# Finding the share of Lu replaced by Y that gives LuNiSb (half-Heusler) a chosen density

For LuNiSb (half-Heusler), we search for the share of Lu replaced by Y that brings the density to 7.658 g/cm³, accepting any result within 0.100 g/cm³. All runs use PBEsol in VASP. Runs are available at 0, 25, 50, 75 and 100 % and at no other settings.

A first calculation at 25 % returns 9.275 g/cm³. That is above the target. To learn which way to go we need a second point, and at 75 % the result is 7.912 g/cm³. The change was in the right direction but too small. Going further, to 100 %, gives 7.252 g/cm³. No setting reaches the target of 7.658 g/cm³. It lies between the results for the neighbouring settings 75 % and 100 %, but neither is within the tolerance. The closest is 75 %, with 7.912 g/cm³. A straight line between the two results would reach the target at about 85 %.